AlN (P4_2/mnm): choosing the share of Al replaced by Sc to reach a given density

To find the share of Al replaced by Sc that gives AlN (P4_2/mnm) a density of 3.25 g/cm³ within 0.01 g/cm³, I ran a series of PBEsol calculations with VASP 6.6.1. Only a fixed set of settings could be run, namely 0, 25, 50, 75 and 100 %.

The starting point was 100 %, where the value came out as 3.37 g/cm³.

At the extreme setting used first, the result came out too high. This left settings on one side only, and the following run, at 75 %, gave 3.30 g/cm³.

The last two runs, joined by a straight line, point to about 57 %. I therefore calculated at 50 % and obtained 3.25 g/cm³.

This is within the tolerance, so the search ended there after three runs.